Search over biaxial strain in the (001) plane for a chosen mean nearest-neighbour distance of Ba2TiSnO6 (Fm-3m)

A mean nearest-neighbour distance of 2.1242 Å, within 0.0020 Å, is targeted for Ba2TiSnO6 (Fm-3m) by varying the biaxial strain in the (001) plane. All runs were made in VASP 6.6.1 with PBEsol. It should be kept in mind that calculations are possible at -2.4, -1.2, 0, +1.2 and +2.4 % and at no other settings.

A first calculation was made at 0 %, giving 2.1597 Å. The value so far is too high. Since stretching a crystal usually moves its atoms apart, the next run uses −1.2 %, which gives 2.1420 Å. A linear estimate from the last two runs puts the target at about −2.4 %. The closest setting available, −2.4 %, was used and gives 2.1246 Å. The target of 2.1242 Å is thus met within tolerance, and the search stops here.